### Searching films with (11-20) faces for a target electron affinity

We screened 9 films with (11-20) faces for an electron affinity of 4.28 eV, within 0.04 eV, by calculating one candidate at a time with PBE+D3(BJ) in CP2K. The crystal structures had been relaxed with LDA before these calculations.

For each candidate, the band gap had been obtained in earlier calculations. These values are shown below.

```
candidate,crystal structure,film,band gap (eV)
Al4C3(11-20),R-3m,6.6 Å,1.414
ZnTe(11-20),wurtzite,6.4 Å,1.950
Hg3TeS2(11-20),P3m1,8.5 Å,0.745
Hg2TeSe(11-20),P3m1,8.9 Å,0.837
LiBSe2(11-20),P3m1,8.8 Å,1.270
ZnSiN2(11-20),R3m,7.6 Å,1.219
Cd2TeS(11-20),P3m1,4.3 Å,2.541
GaInSb2(11-20),R3m,4.4 Å,1.072
La2AlGaO6(11-20),R-3,10.8 Å,3.433
```

For films with (11-20) faces, earlier results indicated that the electron affinity was mostly smaller when the band gap was larger. The choice of candidates followed this trend. We began with Hg3TeS2(11-20), which gave 4.38 eV. To lower the result, we selected Hg2TeSe(11-20), whose band gap of 0.837 eV was larger, and obtained 4.27 eV. This crystal was accordingly the one sought, and no further candidates were examined after two runs.